### Target minimum direct gap of Li4BrCl3 (R-3m): scan in pressure

For Li4BrCl3 (R-3m), the pressure is varied until the minimum direct gap is within 0.020 eV of 5.267 eV. All runs use PBE in ABINIT. The permitted settings are 0, 2, 4 and 8 GPa. No other values can be requested.

Run 1: 0 GPa, result 5.032 eV. The search started at an end of the setting range. That run gave a value below the target, so the remaining candidates all lie on one side of it. 2 GPa is next and gives 5.272 eV. That lies within the tolerance, so no further runs are made.